Sought among 10 crystals that contain sodium: an elastic constant C13 of 12.5 GPa, within 0.8 GPa. Candidates are calculated one at a time with PBEsol in VASP 6.6.1.

From previous calculations, the candidates have the following formation energies:

| candidate | formation energy (eV/atom) |
|---|---|
| NaYS2 (R-3m) | -1.892 |
| NaAg2IBr2 (P3m1) | -0.740 |
| NaNbO3 (R3c) | -2.609 |
| Na2Mg2SbP (P4mm) | -0.533 |
| K2Na2Br2O (I4/mmm) | -1.453 |
| KNaSe (P4/nmm) | -1.042 |
| NaPt2S3 (R-3m) | -0.641 |
| NaSbTe2 (P3m1) | -0.271 |
| NaBeBi (P6_3/mmc) | 0.004 |
| NaZnP (P4/nmm) | -0.406 |

Previous results for crystals that contain sodium mostly pair a higher formation energy with a lower elastic constant C13, and candidates are chosen accordingly.

NaYS2 first. Its elastic constant C13 comes out as 25.3 GPa. The result is too high, which points to a higher formation energy. The next candidate is therefore K2Na2Br2O, with a formation energy of -1.453 eV/atom, and it gives 12.5 GPa. Match found after two runs: this crystal meets 12.5 GPa within tolerance.